Task: find the pressure at which the lattice parameter a of SrSe (rock salt) reaches 6.112 Å, within 0.008 Å. Each run calculates the lattice parameter a with rSCAN in GPAW. Calculations can be run at 0, 1, 2 and 4 GPa and at no other settings.

Starting at 2 GPa, the result is 6.185 Å.

With the value too high, the search moves toward 4 GPa because pressure usually shortens the lattice parameters. That run gives 6.114 Å.

The target is met at 4 GPa, with 6.114 Å.